This section determines the pressure for which the band gap of SrZrAl2O6 (R32) is 4.19 eV within 0.01 eV. All runs use LAK in VASP 6.6.1. The calculations used crystal structures relaxed with PBEsol. Runs are available at 0, 4, 8, 12 and 16 GPa and at no intermediate or further settings.

The run at 0 GPa is the first and gives 4.12 eV.

With the first run at the edge of the range giving too low a value, the search could only move in one direction. 4 GPa was therefore used next and gave 4.15 eV.

A straight line through the last two runs reaches the target at about 9.3 GPa. The nearest available setting is 8 GPa, which gives 4.18 eV.

This is within the tolerance, so the search ends after three runs.